At which biaxial strain in the (001) plane does the volume per atom of Ga2AsP (P-4m2) come to 22.099 Å³, within 0.020 Å³? Calculations with PBE, performed in VASP, are used to answer this. Calculations are available only at the following settings: -0.5, 0, +0.5 and +1 %.

At 0 %, the initial run gives 22.234 Å³.

The value so far is too high. Since stretching a crystal usually gives it more volume, the next run uses −0.5 %, which gives 22.105 Å³.

The result is close enough to the target, and the search stops after two runs.